This memo describes a search for the strain along [0001] under uniaxial stress at which GaInN2 (P3m1) has a density of 6.552 g/cm³, within 0.006 g/cm³. Each run is a calculation with PBEsol in VASP 6.6.1. Calculations can be run only at the following settings: -1.2, 0, +1.2 and +2.4 %.

Starting at 0 %, the calculation gives 6.587 g/cm³. So far the result is too high. It is known that stretching a crystal usually lowers its density, and this points to +2.4 % as the next setting. That run gives 6.507 g/cm³. The straight line through the last two points crosses the target at about +1.1 %. Running at +1.2 %, the closest available setting, gives 6.548 g/cm³. That is within the accepted range of the target, so the search finishes here.